## Screening crystals of space group R-3m for a target effective electron mass

Which of 13 crystals of space group R-3m has an effective electron mass of 0.60 mₑ? A deviation of up to 0.02 mₑ is accepted. The effective electron mass is computed with LAK in VASP, for one crystal after another. The structures used here come from a prior relaxation with PBEsol. The table below gives the known band gap of each candidate. The values are taken from earlier calculations.

| candidate | band gap (eV) |
|---|---|
| GaAlN2 | 3.392 |
| ScGaN2 | 2.127 |
| RbLaO2 | 3.806 |
| NaInO2 | 2.878 |
| CdPb3Te4 | 0.581 |
| Al3GaAg4O8 | 1.955 |
| RbTlO2 | 1.423 |
| Li4PCl | 1.254 |
| GaInN2 | 1.546 |
| Ca6As3P | 1.372 |
| AlGa3Ag4O8 | 1.563 |
| RbScO2 | 3.944 |
| SiGe | 0.955 |

Earlier results for crystals of space group R-3m show that those with a larger band gap mostly have a larger effective electron mass. This guides the choice of candidates. The first calculation is for SiGe. The effective electron mass is 0.28 mₑ. The value falls short of the target. A crystal with a larger band gap is chosen next: NaInO2, at 2.878 eV. It gives 0.30 mₑ. Since the value is too low, the next crystal needs a larger band gap. RbScO2 has a band gap of 3.944 eV. Its calculated value is 0.61 mₑ. The sought crystal has been found. No further candidates are checked.